### Finding the biaxial strain in the (001) plane that gives MnCoNiPd (Pmm2) the required maximum atomic spin moment

To find the biaxial strain in the (001) plane that gives MnCoNiPd (Pmm2) a maximum atomic spin moment of 3.430 μB (within 0.006 μB), we ran a series of PBEsol calculations in VASP 6.6.1. Keep in mind that the calculations are available at 0, +1.5, +3 and +4.5 % and at no other settings.

Run 1 is at +4.5 % and yields 3.467 μB. Starting from an extreme setting, the first result was too high. Settings on that side are exhausted by definition, so we move inward to +3 %. The result there is 3.428 μB. This falls inside the tolerance, so no further runs are needed. In total the search took two runs.